## Selecting from crystals of four elements by volume per atom

We have 11 crystals of four elements and want one with a volume per atom of 24.01 Å³, allowing 0.80 Å³. Calculations with PBE in VASP are made for one candidate at a time.

Each candidate's mean atomic mass is already available. The table below collects these values.

| candidate | mean atomic mass (u) |
|---|---|
| Sc2Co2SiSn (Fmm2) | 59.1 |
| KBa4Sb3O (I4/mcm) | 107.7 |
| Sn5Te2SeS2 (I4mm) | 99.2 |
| BaSr2Ti3O9 (Cmmm) | 40.0 |
| ZrHfV2H8 (R-3m) | 31.6 |
| LiOsSn2O6 (Fm-3m) | 53.1 |
| Er2Mn11Co6C3 (R-3m) | 60.4 |
| MgMoPb2O6 (I4/m) | 63.1 |
| NbCr4MoC6 (P-6m2) | 39.1 |
| BaSrBi4O12 (P2/m) | 69.6 |
| In8SbAs6P (Cm) | 95.1 |

Among crystals of four elements, a higher mean atomic mass has mostly gone together with a larger volume per atom in earlier results, and this guides our choice. The search opens with MgMoPb2O6. Its volume per atom is 12.93 Å³. The result is below the target. We therefore try KBa4Sb3O, with a higher mean atomic mass of 107.7 u, and obtain 37.51 Å³. The last two results, joined by a straight line, reach the target at a mean atomic mass of roughly 83.2 u. In8SbAs6P, with 95.1 u, is the nearest candidate left, and its result is 30.03 Å³. Too high, then, and so the next candidate should have a lower mean atomic mass. We take BaSrBi4O12 (69.6 u) and find 17.48 Å³. The search stops here without finding the crystal. The rule we followed, together with what we have computed, points to a mean atomic mass between 69.6 u and 95.1 u, but no candidate left to try has a value there. Of the crystals examined, In8SbAs6P came nearest, with 30.03 Å³.